A search among crystals that contain tellurium for a prescribed minimum direct gap

From a pool of 15 crystals that contain tellurium, one candidate at a time is calculated with LDA in SIESTA, with the goal of finding a minimum direct gap of 2.7 eV to within 0.1 eV.

Earlier calculations provide the formation energy for every candidate, as summarised in the following table.

| candidate | formation energy (eV/atom) |
|---|---|
| Bi2TeSe2 (R-3m) | -0.31 |
| WTeSe (P-6m2) | -0.23 |
| ScSbTeSe2 (P2/m) | -0.87 |
| Mg6HgTe7 (R3m) | -0.73 |
| WMoTe3S (Imm2) | -0.31 |
| GaAgTe2 (I-42d) | -0.14 |
| Na2Zn2TeC (Pmm2) | 0.12 |
| NaAlTe2 (I-42d) | -0.67 |
| Mg2Al2Te2S3 (P-3m1) | -1.09 |
| Zn3TeS2 (P3m1) | -0.66 |
| BiTeF (P6_3mc) | -1.19 |
| Ga2TeSe (P3m1) | -0.41 |
| Cd5TeSe2S2 (Imm2) | -0.54 |
| WTeS (P6_3mc) | -0.54 |
| Li5GaTeN2 (P4/mmm) | -0.69 |

For crystals that contain tellurium, earlier data suggest that the minimum direct gap is mostly smaller where the formation energy is higher, which is used to direct the search.

We begin with Na2Zn2TeC, for which the minimum direct gap is 0.3 eV. With the value too low, a lower formation energy is sought, and Mg2Al2Te2S3 (-1.09 eV/atom) is selected. It returns 2.7 eV. The target is reproduced within the tolerance, and this crystal is accordingly selected.